Screening crystals that contain gallium for a chosen effective electron mass

Which of 11 crystals that contain gallium has an effective electron mass of 0.25 mₑ, within 0.01 mₑ? I calculated the effective electron mass with r2SCAN in VASP 6.6.1, one candidate at a time.

For each candidate, the minimum direct gap is already known from earlier calculations. I collect these values in the following table.

| candidate | structure | minimum direct gap (eV) |
|---|---|---|
| Na3GaF6 | Fm-3m | 6.5 |
| Al2GaSb3 | Imm2 | 1.3 |
| Ga2O3 | Ia-3 | 3.3 |
| Ga4As3P | Amm2 | 1.2 |
| AlGaCu2Se4 | I-4 | 1.0 |
| Ga4SbAsP2 | P-42m | 0.6 |
| Ga2CuPSe2 | I-4m2 | 0.6 |
| AlGa3InAs4P | Cm | 1.0 |
| Ga2PbTe4 | Cccm | 1.1 |
| YAlGaN3 | Imm2 | 2.0 |
| AlGaIn3As5 | R3m | 0.3 |

For crystals that contain gallium, earlier results indicate that a larger minimum direct gap mostly goes with a larger effective electron mass, and I chose the candidates with this in mind.

For the first candidate, AlGaCu2Se4, the effective electron mass is 0.12 mₑ. Too low, so I looked for a larger minimum direct gap and took YAlGaN3 (2.0 eV). The result is 0.22 mₑ. That is too low, so I turned next to a crystal with a larger minimum direct gap: Ga2O3, whose minimum direct gap is 3.3 eV. It gives 0.25 mₑ. This is the crystal sought, with a value that matches 0.25 mₑ within the tolerance.